### Step by step: setting the change in volume per atom of Mn2AsBr (P3m1) with the pressure

We look for the pressure at which Mn2AsBr (P3m1) has a change in volume per atom of -4.059 %. A result within 0.500 % of this counts as a match. All runs use rVV10 in the unnamed plane-wave code. Before we look for an answer, keep in mind that calculations can only be run at a fixed set of settings, namely 1, 2, 3 and 4 GPa.

To start, we run the calculation at 3 GPa. It gives -10.526 %. This is too low. From one run alone we cannot tell which way to move, so a second run is made at 2 GPa. It gives -7.492 %. A linear estimate from the last two runs puts the target at about 0.9 GPa. The nearest setting we can use is 1 GPa, which gives -4.077 %. This is close enough to the target of -4.059 %, so the search ends after three runs.